The aim is to find, among 9 gallium-doped crystals that contain sulfur, a crystal whose maximum gap near the Fermi level comes to 1.271 eV within 0.080 eV. The maximum gap near the Fermi level of one candidate at a time is calculated with HSE06 in the unnamed plane-wave code. Earlier calculations supply the change in volume per atom of the candidates, and the table below gathers these values.

```
candidate   crystal structure                      defect  change in volume (%)
Zn3Cd2Se4S                R3m  Ga-doped, cell of 40 atoms                 -0.17
Ag2HgSiS4               I-42m  Ga-doped, cell of 32 atoms                 -0.47
AlAg2BS4                  I-4  Ga-doped, cell of 40 atoms                  2.83
CdAg2SiS4              Pmn2_1  Ga-doped, cell of 32 atoms                  0.62
CdCu2GeS4              Pmn2_1  Ga-doped, cell of 32 atoms                 -0.62
ZnCu2GeS4              Pmn2_1  Ga-doped, cell of 32 atoms                 -0.02
SiS2                    I-42d  Ga-doped, cell of 24 atoms                  0.35
ZnAlPS                    R3m  Ga-doped, cell of 64 atoms                  0.25
In2S3                    R-3c  Ga-doped, cell of 30 atoms                 -1.57
```

For gallium-doped crystals that contain sulfur, earlier results show that the change in volume per atom and the maximum gap near the Fermi level mostly rise together, with a larger change in volume per atom usually meaning a larger maximum gap near the Fermi level. This pattern guided which candidates were tried.

The search starts with Ga-doped ZnCu2GeS4, whose maximum gap near the Fermi level comes out at 1.817 eV. To bring the value down, the search turns to Ga-doped CdCu2GeS4, which has a smaller change in volume per atom of -0.62 %. Its result is 1.217 eV. This crystal is the one that was looked for, and the search stopped here.